InGaZnO4 (R3m): setting the density by means of the biaxial strain in the (0001) plane

To determine the biaxial strain in the (0001) plane at which InGaZnO4 (R3m) attains a density of 6.055 g/cm³, within 0.010 g/cm³, a series of CHGNet 0.3.0 calculations was carried out in the chgnet package. Only the settings -2, -1, 0, +1 and +2 % can be examined, as the runs are restricted to these values.

The value obtained at 0 %, the starting point, is 6.118 g/cm³. It is known that stretching a crystal usually lowers its density. As the result so far was too high, the search continued with +2 %, yielding 6.011 g/cm³.

A linear estimate based on the two most recent runs places the target near +1.2 %, so the next calculation is made at +1 %, the closest available setting. It yields 6.061 g/cm³. This is close enough to the target of 6.055 g/cm³, and the search ended after three runs.